The task is to find which of 16 crystals of space group C222 has a mean nearest-neighbour distance of 2.641 Å, within 0.040 Å. For this, the mean nearest-neighbour distance of one candidate after another is calculated with PBEsol, using VASP.

The table below gives the known mean atomic mass of all candidates.

```
candidate	mean atomic mass (u)
Al8Cu3Ag	42.86
TiGe2O6	32.12
ZrHfW2O8	63.78
TaNb2VO8	45.47
Zr3MoO8	41.47
Ta2NbGe6	98.95
TiPb2O6	62.03
Ti8CN3	36.41
Hf2TiWO8	59.72
W2MoSi6	70.24
TiSn2O6	42.36
TaNb2Ge6	89.17
Hf2CO6	51.66
CoAgSn8	111.65
CdHgAs2P2	87.47
HfTiV2O8	38.02
```

For crystals of space group C222, the mean atomic mass and the mean nearest-neighbour distance have mostly risen together in earlier results: a higher mean atomic mass went with a larger mean nearest-neighbour distance. The next candidate is chosen on this basis. To begin with, the mean nearest-neighbour distance of CoAgSn8 is calculated. It is 2.683 Å. The value is too high. The next candidate is therefore Ta2NbGe6, whose mean atomic mass of 98.95 u is lower, and 2.654 Å is found for it. The target, 2.641 Å, is met within the tolerance, so the search ends with this crystal after two runs.